**Search among crystals that contain gallium by shear modulus**

A shear modulus of 58 GPa, within 3 GPa, is the target for a search among 11 crystals that contain gallium. Each candidate is calculated in turn with SevenNet-l3i5 in SevenNet. The table below lists the volume per atom of each candidate, taken from earlier calculations.

```
candidate	structure	volume per atom (Å³)
AlGa4InAs6	P3m1	24.758
NbGaC2	P6_3mc	13.164
GaIn2Sb3	P3m1	34.469
Sc4AlGa3O12	R3	10.840
ScAlGa2O6	R3	10.132
Nb3AlGa2N8	Pm	14.145
Ga2SbAs	P-4m2	26.604
YAl2GaN4	P2/m	10.314
AlGa3Au2	Pn-3m	19.594
GaIn3Sb2P2	Fmm2	29.598
AlGaInAs3	P3m1	25.696
```

The choice is guided by earlier results for crystals that contain gallium, in which a larger volume per atom mostly came with a lower shear modulus. A value of 6 GPa is calculated for the first candidate, AlGa3Au2. A smaller volume per atom is sought because the last value is too low. The candidate ScAlGa2O6 (10.132 Å³) is taken and gives 85 GPa. A straight line through the last two results puts the target at a volume per atom of about 13.366 Å³. Of the remaining candidates, NbGaC2 comes nearest (13.164 Å³) and gives 56 GPa. This is the crystal that was looked for. The search is concluded after three runs.